Finding a crystal with the right elastic constant C11 among crystals of space group P-4m2 that contain nitrogen

Which of these 12 crystals of space group P-4m2 that contain nitrogen has an elastic constant C11 of 164 GPa? We accept anything within 8 GPa and check candidates one by one with PET-OMat-S calculations in UPET.

We start from what earlier calculations tell us about the formation energy of each candidate:

| candidate | formation energy (eV/atom) |
|---|---|
| NbFeN2 | -0.44 |
| RbTiCuN2 | -0.56 |
| RbVCuN2 | -0.25 |
| ScInN2 | -0.81 |
| ScAlGa2N4 | -0.99 |
| RbInCuN2 | 0.43 |
| TiTlCuN2 | -0.32 |
| LiAgPbN2 | 0.58 |
| Y2AlInN4 | -0.99 |
| KLiHfN2 | -0.96 |
| Li12ReMoN8 | -0.75 |
| FeCoN2 | -0.10 |

Earlier results for crystals of space group P-4m2 that contain nitrogen show that those with a higher formation energy mostly have a lower elastic constant C11, and we use this to guide the choice.

We start with NbFeN2, and its elastic constant C11 comes out as 132 GPa. With the value below the target, RbTiCuN2 is tried next for its lower formation energy of -0.56 eV/atom. The result is 169 GPa. This result is close enough to 164 GPa, which makes it the crystal we were after.